**Protocol: setting the strain normal to the plane of Ti3Pt3SiGe2 (P3m1) through the biaxial strain in the (0001) plane**

The aim of this experiment is to find the biaxial strain in the (0001) plane at which Ti3Pt3SiGe2 (P3m1) has a strain normal to the plane of 0.8 %, with a tolerance of 0.1 %. The runs use PBE in VASP 6.6.1. The possible settings for a run are limited to -1, -0.5, +0.5 and +1 %, so the answer has to be found among these values.

A first calculation at +1 % returns -0.7 %.

So far the result is too low. It is known that a crystal that is stretched in a plane usually gets thinner across it. The search therefore continues with -0.5 %, and the calculation returns 0.4 %.

Assuming a straight-line dependence through the last two runs, the target would be met at about -1.05 %. At -1 %, the nearest available setting, the result is 0.8 %.

The deviation from the target is now within the tolerance. The search therefore ends after three runs.